The aim here is to find the pressure at which the mean nearest-neighbour distance of TaSbO5 (I4mm) reaches 1.8944 Å, within 0.0010 Å. This is done with calculations using PBE in VASP. Only a fixed set of settings is available for the runs, namely 0, 1.5, 3, 4.5 and 6 GPa.

The first run, at 0 GPa, gives 1.9145 Å. The current result is too high. From physics it is known that pressure usually brings the atoms closer together. Following this, the next run used 1.5 GPa and gave 1.9074 Å. From the last two runs, a straight line would reach the target near 4.2 GPa. Since the nearest available setting is 4.5 GPa, the next run uses it and gives 1.8940 Å. This meets the target of 1.8944 Å within the tolerance, and the search ends.

For reference, the runs described so far are summarised below in the order in which they were done.

| pressure (GPa) | mean nearest-neighbour distance (Å) |
|---|---|
| 0 | 1.9145 |
| 1.5 | 1.9074 |
| 4.5 | 1.8940 |